**Screening crystals of space group P3m1 for a particular minimum direct gap**

Calculations with SCAN in VASP are used to identify which of 16 crystals of space group P3m1 reaches a minimum direct gap of 1.597 eV, within 0.080 eV. The candidates are treated one at a time. Relaxation of the crystal structures preceded these calculations and was carried out with PBEsol. Each candidate's mean atomic mass is known from the outset and appears in the table below.

| candidate | mean atomic mass (u) |
|---|---|
| ZnCdSe2 | 83.9 |
| Al2Ga3InN6 | 38.5 |
| YAl3Ga2N6 | 32.8 |
| In3As2P | 87.5 |
| Si5Ge7 | 54.1 |
| Si5SnC6 | 27.6 |
| Pb2SeS | 131.4 |
| ScGaInN3 | 45.3 |
| TiSi5C6 | 21.7 |
| ZnCdO2 | 52.4 |
| In2BN3 | 47.1 |
| SiSn | 73.4 |
| SrSnCO | 58.6 |
| Na3LiS4 | 25.5 |
| TiSi4C5 | 22.0 |
| GaIn2BN4 | 45.8 |

For crystals of space group P3m1, earlier work suggests a general tendency: where the mean atomic mass is higher, the minimum direct gap is mostly smaller. The search makes use of this. The search starts with Pb2SeS, which gives 1.336 eV. Since the value is too low, the next candidate should have a lower mean atomic mass. In3As2P, with 87.5 u, gives 0.224 eV. Despite its mean atomic mass, In3As2P leaves the value further from the target than before. The guide is imperfect, and the search goes on from here. Since the value is too low, the next candidate should have a lower mean atomic mass. YAl3Ga2N6, with 32.8 u, gives 1.529 eV. This is the crystal the search was meant to find, and it took three runs to reach it.